Among 12 crystals of space group P-43m, we seek an elastic constant C44 of 62.8 GPa, allowing a deviation of 4.0 GPa. Calculations with PBE in GPAW 26.7.0 proceed one candidate at a time.

The starting point is the formation energy of each candidate, which earlier calculations supply as follows.

\begin{tabular}{lr}
\hline
candidate & formation energy (eV/atom) \\
\hline
K4SnS4 & -0.966 \\
Al4PN3 & -0.886 \\
Cs4SnS4 & -1.002 \\
Rb4SnS4 & -0.963 \\
Cd4TeSe3 & -0.578 \\
GeC7 & 0.719 \\
In4Sb3As & -0.150 \\
Y4P2Se3 & -1.227 \\
NbAg3S4 & -0.508 \\
Si7Sn & 0.078 \\
NaCaIn3P4 & -0.357 \\
Al4As3P & -0.517 \\
\hline
\end{tabular}

Earlier results for crystals of space group P-43m show that those with a higher formation energy mostly have a higher elastic constant C44. This guides the choice of candidates.

The search starts with Rb4SnS4. Its elastic constant C44 is 5.2 GPa. Since the result falls short of the target, the next candidate has a higher formation energy. We take Al4As3P (−0.517 eV/atom) and find 53.1 GPa. A straight line through the last two results puts the target at a formation energy of about −0.427 eV/atom. Among the remaining candidates, NaCaIn3P4 comes nearest (−0.357 eV/atom), and it gives 18.3 GPa. Against the rule of thumb, the result for NaCaIn3P4 moves away from the target. The formation energy is thus only part of the picture, and we go on. Since the result falls short of the target, the next candidate has a higher formation energy. We take In4Sb3As (−0.150 eV/atom) and find 25.6 GPa. The value lies below the target. We therefore choose Si7Sn, with a higher formation energy of 0.078 eV/atom, and obtain 63.7 GPa. Here the result agrees with the target of 62.8 GPa, which identifies this crystal as the one sought.